# Which of the silver-doped crystals reaches a target substitution energy

The question is which of 12 silver-doped crystals has a substitution energy of 2.1 eV, to within 0.1 eV. We answer it with PBEsol calculations in the unnamed plane-wave code, one candidate at a time. We collect the distance to the site's neighbours of the candidates, taken from earlier calculations, in the following table.

| candidate | crystal structure | defect | mean distance to neighbours (Å) |
|---|---|---|---|
| NiPdSi2 | Pmn2_1 | Ag-doped, cell of 32 atoms | 2.61 |
| MgHgS2 | Cm | Ag-doped, cell of 32 atoms | 2.47 |
| NiB | Cmcm | Ag-doped, cell of 24 atoms | 2.28 |
| Zn3CdSO3 | Pm | Ag-doped, +1.5% biaxial strain in the (001) plane, cell of 32 atoms | 2.33 |
| CaPd5 | P6/mmm | Ag-doped, cell of 36 atoms | 2.69 |
| AlPt3 | P4/mbm | Ag-doped, cell of 32 atoms | 2.83 |
| ZnHg2Te3 | C2 | Ag-doped, cell of 24 atoms | 2.70 |
| Zn4CdTe4Se | Imm2 | Ag-doped, cell of 50 atoms | 2.66 |
| Cd3Hg3Te4Se2 | Cm | Ag-doped, cell of 24 atoms | 2.70 |
| Mg2Si | antifluorite | Ag-doped, cell of 48 atoms | 2.75 |
| ThPd | Pnma | Ag-doped, cell of 32 atoms | 3.05 |
| Pt2Si | I4/mmm | Ag-doped, cell of 24 atoms | 2.72 |

In earlier results for silver-doped crystals, the substitution energy is mostly lower where the distance to the site's neighbours is larger. This guides which candidate we examine next. For Ag-doped Pt2Si, the first candidate, we obtain a substitution energy of 1.7 eV. The value falls short of the target, and we choose Ag-doped Zn4CdTe4Se, whose distance to the site's neighbours is smaller at 2.66 Å. It gives 1.2 eV. Here Ag-doped Zn4CdTe4Se breaks the expected trend, ending further from the target, and distance to the site's neighbours therefore cannot decide alone. The search continues. Being below the target, this points to a crystal with a smaller distance to the site's neighbours, and Ag-doped MgHgS2, at 2.47 Å, yields 3.5 eV. The last two results place the target at a distance to the site's neighbours of about 2.59 Å on a straight line. Nearest among the remaining crystals is Ag-doped NiPdSi2 (2.61 Å), which gave 2.2 eV. Ag-doped NiPdSi2 meets the target with 2.2 eV, after four runs.